Choosing the thickness of a hydrogen-capped film with (110) faces at which SiGe (zinc blende) attains a required band gap

We want the thickness of a hydrogen-capped film with (110) faces at which SiGe (zinc blende) has a band gap of 1.13 eV, within 0.05 eV. To find it, runs are made with PBE in CP2K 2026.2. A run may be requested at 3.9, 5.9, 7.8 and 9.8 Å, but not at any other setting.

We begin at 7.8 Å, which gives 1.30 eV.

The value is too high. A single run cannot tell us in which direction to move, so we try 5.9 Å next, which gives 1.59 eV.

Going in that direction made matters worse. A run at 9.8 Å, on the other side, gives 1.14 eV.

The result falls within the tolerance, so no further runs are needed. In all, three runs were made.